## Search over thickness of a film with (010) faces for the target minimum direct gap of SrCl2 (Pnnm)

For SrCl2 (Pnnm), the thickness of a film with (010) faces is varied until the minimum direct gap equals 5.811 eV within 0.002 eV. Each run is an r2SCAN+D3(BJ) calculation in VASP 6.6.1. Structural relaxation was done separately, with PBEsol, prior to these calculations. The set of permitted settings is 6.6, 10, 13.3 and 16.6 Å. Runs outside this set are not possible.

At 16.6 Å, the first result is 5.795 eV. First run at an extreme setting: value too low. Remaining settings are all on one side. Next run: 13.3 Å, result 5.810 eV. The target of 5.811 eV is met within tolerance, and the search stops here.